We sought the biaxial strain in the (001) plane at which the volume per atom of AlP (zinc blende) reaches 20.92 Å³, within 0.04 Å³, using PBEsol calculations in SIESTA. Runs are available at -2, -1, 0, +1 and +2 % and at no other settings.

At 0 %, the calculated value is 20.72 Å³. Given that stretching a crystal usually gives it more volume, and that the value found so far is too low, the search continues at +1 %. The result there is 20.92 Å³. As this falls within the tolerance, the search stops, having taken two runs in total.